Using PBEsol in the unnamed plane-wave code, I calculate the surface energy of 11 films with (11-20) faces one by one until one comes to 2.668 J/m², within 0.090 J/m².

Before starting, I list the mean nearest-neighbour distance of the candidates, which earlier calculations have already provided.

```
candidate	crystal structure	film	mean nearest-neighbour distance (Å)
GaAlP2(11-20)	R3m	11.6 Å	2.3395
Al2Ga3As5(11-20)	R3m	4.0 Å	2.3947
LiOsO3(11-20)	R-3c	7.6 Å	1.8612
Al2GaIn2As5(11-20)	R3m	6.2 Å	2.4974
Ta2N(11-20)	P-31m	7.9 Å	2.0951
PbTe(11-20)	NiAs type	11.2 Å	3.1367
AlGaIn2Sb4(11-20)	P3m1	11.2 Å	2.7005
MoP(11-20)	WC type	6.4 Å	2.3907
ZnCdTe2(11-20)	P3m1	13.3 Å	2.6504
AlIn4Sb2P3(11-20)	R3m	8.6 Å	2.5328
Y4InAgHg2(11-20)	R-3m	5.2 Å	3.0072
```

I choose the candidates using a trend from earlier results: among films with (11-20) faces, the surface energy is mostly lower where the mean nearest-neighbour distance is larger.

1. The first candidate is PbTe(11-20), and its surface energy comes out as 0.395 J/m².
2. I need a higher value, so I go to a crystal with a smaller mean nearest-neighbour distance. For MoP(11-20), with 2.3907 Å, I get 2.669 J/m².

It matches the target of 2.668 J/m² within the tolerance, so this is the crystal I was looking for.